The minimum direct gap of Ga4AsP3 (P-4m2) as a function of biaxial strain in the (001) plane

At which biaxial strain in the (001) plane does the minimum direct gap of Ga4AsP3 (P-4m2) reach 1.91 eV, within 0.01 eV? This is answered here by calculations with G0W0@PBEsol in VASP 6.6.1. The crystal structures had been relaxed with LDA before these calculations. For reference, the available settings are -2.4, -1.6, -0.8 and 0 %, and no others.

Starting at 0 %, the calculation gives 1.88 eV.

Since the first run already used the outermost setting and fell short, only one side of the range is left to try. With −0.8 %, the value comes out at 1.91 eV.

With this, the target of 1.91 eV is reached within the tolerance, and no further runs are needed.